### Finding the biaxial strain in the (010) plane at which BC2N (P222_1) reaches a chosen maximum zone-centre phonon frequency without LO shift

To see at which biaxial strain in the (010) plane BC2N (P222_1) attains a maximum zone-centre phonon frequency without LO shift of 1238.73 cm⁻¹, within 2.00 cm⁻¹, we run a sequence of calculations with PBE in the unnamed plane-wave code. The calculations are limited to a fixed set of settings, namely -2.4, -1.6, -0.8 and 0 %, and no values in between are available.

We begin at 0 % and obtain 1223.66 cm⁻¹. The first run used a setting at one end of the available range, and its value came out too low. Only settings on one side remain, so the next run uses -0.8 %. It gives 1239.60 cm⁻¹. This result is within the tolerance, so the search is finished. For exactly 1238.73 cm⁻¹, interpolation between the runs gives a setting of about -0.756 %.